Here the biaxial strain in the (0001) plane serves as the setting to be tuned. The goal is a strain normal to the plane of 0.799 % for Al2AsP (R3m), within 0.200 %, as calculated with PBEsol in VASP. Only the settings -3, -1.5, +1.5 and +3 % are accessible in the calculations.

Starting at +3 %, the calculation returns -1.559 %. The value obtained so far was too low. It is known that a crystal that is stretched in a plane usually gets thinner across it. The next run therefore used -1.5 %, on the side this points to. It gave 0.844 %. With this result, the target of 0.799 % is met within the tolerance. The search is complete.